For Mg2ScSe3F (P-6m2), the biaxial strain in the (0001) plane is varied until the in-plane stress equals −5.7 GPa within 0.5 GPa. Each run is a PBE calculation in GPAW. The accessible settings are limited to -3, -1.5, +1.5 and +3 %.

At −1.5 %, the first result is −2.7 GPa.

Value so far: too high. Known behaviour: more stretching needs more tensile stress. Next setting: −3 %, result −5.8 GPa.

The target of −5.7 GPa is met within tolerance, and the search stops here.

Interpolation between the runs puts exactly −5.7 GPa at about −2.95 %.